## Screening crystals of space group Pmmn by band gap

Among 11 crystals of space group Pmmn, which one has a band gap of 2.524 eV, to within 0.200 eV? Each candidate is calculated in turn with HSE06@PBE, using GPAW. The crystal structures had been relaxed with PBE+D3(BJ) before these calculations were carried out.

The following table gives the known mean atomic mass for each candidate.

| candidate | mean atomic mass (u) |
|---|---|
| WMoSe4 | 99.3 |
| AlClO | 26.1 |
| Nb2O5 | 38.0 |
| AlIO | 56.6 |
| ZrNCl | 46.9 |
| ZrIN | 77.4 |
| InBrO | 70.2 |
| GaSBr | 60.6 |
| HfBrN | 90.8 |
| AlOF | 20.7 |
| WMoS4 | 68.0 |

Among crystals of space group Pmmn, a higher mean atomic mass has mostly gone with a smaller band gap in earlier results. This helps us decide which candidate to try.

For InBrO, the first candidate, the calculated band gap is 3.050 eV. The result is above the target, so we move to a crystal with a higher mean atomic mass. We choose ZrIN (77.4 u), which gives 2.423 eV. That matches the target of 2.524 eV within the tolerance, and the search is complete after two runs.